## Biaxial strain in the (0001) plane as a means of adjusting the mean nearest-neighbour distance of MgZn2O3 (P3m1)

The aim was to find the biaxial strain in the (0001) plane that brings the mean nearest-neighbour distance of MgZn2O3 (P3m1) to 1.970 Å, within 0.002 Å. The calculations used PBEsol in VASP 6.6.1. Only the settings -2.4, -1.2, 0, +1.2 and +2.4 % can be computed.

At 0 %, the first calculation gave 1.973 Å.

So far the result is too high. It is known that stretching a crystal usually moves its atoms apart. The search therefore moves to −1.2 %. There the value is 1.965 Å.

No available setting meets the tolerance. The results for −1.2 % and 0 %, two adjacent settings, lie on either side of 1.970 Å. The better of these is 0 %, giving 1.973 Å. Interpolating linearly between them, the target would be reached at about −0.5 %.